The density of 11 crystals of space group P4/mmm is calculated one by one with r2SCAN (VASP) until one reaches 6.3 g/cm³ within 0.2 g/cm³.

Table of candidates with mean atomic mass, known in advance:

| candidate | mean atomic mass (u) |
|---|---|
| ZrNbMo2N4 | 54.0 |
| MgZnO2 | 30.4 |
| Cd2SeS | 84.0 |
| Sn3PbF12 | 49.5 |
| Rb2AlTlCl6 | 61.5 |
| PrLuSn6 | 128.5 |
| Mn2CoPd | 68.8 |
| CsRbAu2 | 153.1 |
| RhIr | 147.6 |
| Ta2Al5Cu | 70.0 |
| NaCa | 31.5 |

The choice of candidates relies on earlier results for crystals of space group P4/mmm, in which a higher mean atomic mass has mostly come with a higher density.

First candidate: NaCa. Density: 1.3 g/cm³.

Below target, so higher mean atomic mass next: Cd2SeS, mean atomic mass 84.0 u, gives 6.4 g/cm³.

This crystal fits. No further candidates checked.